In this search, the setting that changes is the strain along [0001] under uniaxial stress, and the goal is a density of 4.850 g/cm³ for SrIn2P2 (P6_3/mmc), within 0.008 g/cm³. All runs use PBEsol in VASP 6.6.1. The calculations can only be carried out at a fixed set of settings, namely -3, -1.5, 0, +1.5 and +3 %.

We begin at 0 %, which gives 4.893 g/cm³. With the current result too high, physics offers a clear hint: stretching a crystal usually lowers its density. Following that hint, the search moves to +3 %, which gives 4.809 g/cm³. A linear estimate from the last two runs puts the target near +1.5 %. The nearest setting we can use is +1.5 %, and it yields 4.852 g/cm³. This is close enough to the target of 4.850 g/cm³, so the search stops after three runs.